## Searching films that contain arsenic for a target work function

The task is to find which of 12 films that contain arsenic has a work function of 4.596 eV, within 0.070 eV. The work function is calculated for one candidate at a time, with LDA in GPAW.

Earlier calculations give the mean nearest-neighbour distance of each candidate. The table lists them.

| candidate | crystal structure | film | mean nearest-neighbour distance (Å) |
|---|---|---|---|
| Nb2AsP(100) | Imm2 | 6.7 Å | 2.45 |
| NiAs2(100) | Pnnm | 7.0 Å | 2.25 |
| B2SbAs(11-20) | R3m | 5.3 Å | 2.07 |
| NaTiAsCl(11-20) | R3m | 3.5 Å | 2.54 |
| BeSnAs2(11-20) | R3m | 5.9 Å | 2.31 |
| K2NiAs2(100) | Cmcm | 12.8 Å | 2.65 |
| NbAs2(110) | C2/m | 9.3 Å | 2.57 |
| ZrHfAs4(100) | Pmn2_1 | 5.5 Å | 2.66 |
| NbMoAs2(100) | Imm2 | 8.3 Å | 2.51 |
| Ga2InAs3(010) | Imm2 | 6.1 Å | 2.46 |
| ZnGeAs2(110) | I-42d | 5.9 Å | 2.39 |
| BeGeAs2(11-20) | R3m | 5.7 Å | 2.25 |

The candidates are films that contain arsenic. For such films that contain arsenic, earlier results link a larger mean nearest-neighbour distance with a smaller work function in most cases. The choice relies on this link. First candidate: NaTiAsCl(11-20). The calculation gives 3.692 eV. The result is too low. Next comes BeSnAs2(11-20), with a smaller mean nearest-neighbour distance of 2.31 Å. Its value is 5.421 eV. The last two results define a straight line. It reaches the target at a mean nearest-neighbour distance of roughly 2.42 Å. ZnGeAs2(110), at 2.39 Å, is the nearest remaining crystal. It yields 5.197 eV. The result is above the target. So a crystal with a larger mean nearest-neighbour distance comes next: Ga2InAs3(010), at 2.46 Å. It yields 5.168 eV. This lies above the target. The search moves to a larger mean nearest-neighbour distance. The candidate is NbMoAs2(100) (2.51 Å), and it gives 4.614 eV. This is the crystal sought. The search is complete.